We have 10 crystals that contain cadmium and want one with a longitudinal speed of sound of 4.2 km/s, within 0.1 km/s. The longitudinal speed of sound is calculated for one candidate at a time, with r2SCAN using the unnamed plane-wave code. Each candidate's mean atomic mass is known in advance. The values are as follows.

```
candidate	structure	mean atomic mass (u)
Mg3CdS4	P-43m	39.2
CdS	zinc blende	72.2
CdBiO3	R3	73.9
MgCdS2	P-4m2	50.2
ZnCd5O6	P31m	60.3
Zn2CdO3	Cmc2_1	48.5
Cd2BiSbO6	R3	65.2
MgCd3S4	P-43m	61.2
ZnCdO2	Cm	52.4
CdO	wurtzite	64.2
```

For crystals that contain cadmium, a higher mean atomic mass has mostly gone together with a lower longitudinal speed of sound in earlier results. We use this to decide which candidate to try.

The first candidate is ZnCd5O6, with a longitudinal speed of sound of 4.6 km/s.

This is above the target. A higher mean atomic mass should help. CdS has a mean atomic mass of 72.2 u, and its result is 4.2 km/s.

Since the result lies within the tolerance of the target, this is the crystal we were searching for.